Matching the band gap of In3SbAsP (Imm2) to a target by changing the biaxial strain in the (001) plane

We search for the biaxial strain in the (001) plane that brings the band gap of In3SbAsP (Imm2) to 0.292 eV ± 0.003 eV. All runs use HSE06 in VASP 6.6.1. Structures were taken from an earlier relaxation with PBE. The available settings are -0.75, 0, +0.75 and +1.5 %. No other settings can be run.

First run: +0.75 %, giving 0.280 eV.

This is too low. One run does not show which way to go, so a second run is made at 0 %. It gives 0.291 eV. This value is within the tolerance of the target. The search took two runs in total.